At which biaxial strain in the (001) plane does the mean nearest-neighbour distance of Al2Ga4SbAs4P (C2) reach 2.4200 Å, within 0.0020 Å? This was determined with PET-MAD-S 1.6+D3(BJ) calculations in UPET 0.3.1. Runs are restricted to -2, -1, 0, +1 and +2 %.

A value of 2.4561 Å is obtained in the first run, at +2 %. Because stretching a crystal usually moves its atoms apart, a result that is too high points to +1 % as the next setting. That run gives 2.4471 Å. From a straight line through the two most recent results, the target should be met at roughly -2.0 %. At -2 %, the nearest available setting, the result is 2.4203 Å. With this value inside the tolerance, the search is complete.